At which biaxial strain in the (001) plane does the band gap of InS (C2/m) reach 1.314 eV, within 0.020 eV? Calculations with r2SCAN+rVV10 in the unnamed code can answer this. Runs were possible at a fixed set of settings only. These were -1, -0.5, 0, +0.5 and +1 %.

At 0 %, the calculation gives 1.410 eV. That is too high. One run does not show which way to go, so we try −0.5 %. It gives 1.514 eV. Draw a straight line through the last two points. It reaches the target near +0.46 %. At +0.5 %, the nearest option, the result is 1.304 eV. The target is reached, and the search ends after three runs.